The question for Cd2Ag4GeSnS8 (Pm) is at which pressure its band gap reaches 2.655 eV, within 0.007 eV. We answer it with r2SCAN0 calculations in VASP. All structures used here come from an earlier relaxation with r2SCAN. The settings available for runs are 0, 1.5, 3 and 4.5 GPa, and only those.

We start at 0 GPa and get 2.504 eV. Run one was already at the end of the range, and the value was too low. That leaves one direction to go, so the next run used 1.5 GPa. Result: 2.553 eV. The straight line through the two most recent runs hits the target around 4.6 GPa. At 4.5 GPa, the nearest available setting, we get 2.654 eV. The search ends here, since this is within the tolerance. Total: three runs.